The goal was to identify which of 9 zinc-doped crystals has a maximum gap near the Fermi level of 0.85 eV to within 0.20 eV. For this purpose, the maximum gap near the Fermi level was calculated with r2SCAN in VASP, one candidate after another. Earlier calculations provide the distance to the site's neighbours for each candidate, and these values are collected in the following table.

```
candidate,crystal structure,defect,mean distance to neighbours (Å)
LaAlO3,Cmcm,"Zn-doped, cell of 30 atoms",1.91
Mg2Cd4TeSe5,P3m1,"Zn-doped, cell of 48 atoms",2.57
GaAlAs2,P3m1,"Zn-doped, cell of 36 atoms",2.45
K2NaAlF6,Fm-3m,"Zn-doped, cell of 40 atoms",2.27
Cd3HgS4,P-43m,"Zn-doped, cell of 32 atoms",2.36
Ag2CO3,P2_1/m,"Zn-doped, cell of 36 atoms",2.02
Al3Ga3SbAs3P2,P31m,"Zn-doped, cell of 36 atoms",2.45
AlGaIn2Sb4,Amm2,"Zn-doped, cell of 32 atoms",2.64
MgSiO3,C2/c,"Zn-doped, cell of 40 atoms",2.11
```

Among zinc-doped crystals, earlier results indicate that a larger distance to the site's neighbours is mostly accompanied by a smaller maximum gap near the Fermi level. This relation was used to select the next candidate.

For the first candidate, Zn-doped Cd3HgS4, we obtain a maximum gap near the Fermi level of 1.19 eV.

As the value lies above the target, the search continued with Zn-doped GaAlAs2, which has a larger distance to the site's neighbours of 2.45 Å and gives 1.16 eV.

The value exceeds the target, and we therefore selected Zn-doped Mg2Cd4TeSe5, whose distance to the site's neighbours of 2.57 Å is larger. Its calculation gives 0.74 eV.

This crystal is therefore the one sought, and the search ended after three runs.